This section asks which strain along [0001] under uniaxial stress gives CdPbSeS (R3m) a minimum direct gap of 0.830 eV, within 0.006 eV, and answers it with PBE calculations in GPAW 26.7.0. Calculations can be done at -2, -1, 0, +1 and +2 % and at no other setting.

The search begins at +1 %, with a result of 0.924 eV. Too high as it stands, the result leaves the direction open, so a second run is made at 0 %, giving 0.894 eV. A linear estimate from the last two runs puts the target at about -2.1 %. The nearest available setting, -2 %, gives 0.832 eV. With this value the target of 0.830 eV is met, and no further run is needed.